This section determines the biaxial strain in the (0001) plane for which Al10WMo (P312) attains a strain normal to the plane of 0.60 %, to within 0.10 %, using PET-OMAD-S calculations in UPET. It should be kept in mind that the runs are restricted to the settings -2, -1, +1 and +2 %.

The first calculation, at −2 %, gives 1.08 %. A crystal that is stretched in a plane usually gets thinner across it, as is known from physics. With the current value too high, this fixes the side on which the next setting lies, and +1 % was therefore run. Its result was −0.53 %.

By a linear estimate from the two most recent runs, the target lies at about −1.1 %. The calculation at the nearest available setting, −1 %, gives 0.55 %. The value now agrees with the target of 0.60 % within the tolerance, and the search is complete after three runs.